The question is which of 10 crystals of three elements has a formation energy of -2.34 eV/atom, within 0.09 eV/atom. The formation energy is calculated for one candidate at a time with r2SCAN in VASP.

Earlier calculations give the mean nearest-neighbour distance for every candidate, listed below.

```
candidate             mean nearest-neighbour distance (Å)
HfGeTe4 (Cmc2_1)                                   2.7362
TaAl6W (P4/mmm)                                    2.7020
Sc3GaGe (Pm-3m)                                    2.7074
GaInSb2 (P-4m2)                                    2.7193
V2Mn2O7 (C2/m)                                     1.7947
ScNiP (half-Heusler)                               2.4493
Ga2SbP (P3m1)                                      2.4423
MgZnO2 (P-4m2)                                     1.9673
AlWO4 (Cmmm)                                       1.8959
SrMnSn2 (I4/mmm)                                   3.0282
```

Earlier results for crystals of three elements suggest that a larger mean nearest-neighbour distance usually goes with a higher formation energy, and we use that to guide the choice.

The first candidate is Sc3GaGe, with a formation energy of -0.25 eV/atom. Too high, so the next choice is AlWO4, whose mean nearest-neighbour distance is smaller at 1.8959 Å. The result is -2.69 eV/atom. Fitting a straight line to the last two results suggests a mean nearest-neighbour distance of about 2.0123 Å. Among the remaining candidates, MgZnO2 (1.9673 Å) is nearest, and it gives -2.28 eV/atom. That is within tolerance, so this crystal is the answer to the search.